Finding the biaxial strain in the (001) plane that gives TiTa2Al9 (Fmmm) a wanted volume per atom

At which biaxial strain in the (001) plane does the volume per atom of TiTa2Al9 (Fmmm) reach 15.936 Å³, within 0.020 Å³? This is answered with PET-OMat-S calculations in UPET 0.3.1. Possible runs are restricted to the settings 0, +0.5, +1 and +1.5 %.

We start at +1 % and obtain 16.206 Å³. The value so far is too high. Since stretching a crystal usually gives it more volume, the next setting should lie on the side that corrects this, so the next run uses 0 %. It gives 15.944 Å³. Since this lies within the tolerance, the setting is accepted and the search ends.